The band gap as a selection criterion for crystals that contain indium

Which of 14 crystals that contain indium has a band gap of 0.807 eV, within 0.090 eV? The band gap is calculated for one candidate at a time with RPBE in SIESTA 5.4.2. Lattice and atomic positions were taken from an earlier relaxation carried out with PBEsol.

The table gives the known mean atomic mass of all candidates.

```
candidate             mean atomic mass (u)
AlInAsP (Pm)                          61.9
AlIn2Cu3O6 (C2/m)                     45.3
In2AsP (Pm)                           83.9
In2SeS2 (Cc)                          74.5
AlIn5AsP5 (P3m1)                      69.2
AlGa4InP6 (R3)                        50.5
LiLaIn6 (P4/mmm)                     104.3
ScInN2 (Pna2_1)                       46.9
In6Sb3As2P (Pm)                      102.9
Sc2Ga3In3O12 (R3)                     41.8
Zn3AlInO6 (R3m)                       39.4
Sc2InN3 (C2/m)                        41.1
Sc2InBN4 (Cm)                         33.9
Zn2GaInO5 (P6_3/mmc)                  43.9
```

For crystals that contain indium, earlier results suggest that the mean atomic mass and the band gap mostly move in opposite directions. Candidates with a higher mean atomic mass are therefore expected to have a smaller band gap.

We start with In2SeS2. Its band gap comes out as 0.181 eV.

Since the value is too low, the next crystal should have a lower mean atomic mass. The choice is AlInAsP, at 61.9 u, and it yields 1.381 eV.

A straight line through the last two results puts the target at a mean atomic mass of about 67.9 u. Of the remaining candidates, AlIn5AsP5 comes nearest (69.2 u), and it gives 0.766 eV.

This value satisfies the tolerance, and the search among the crystals stops with this one.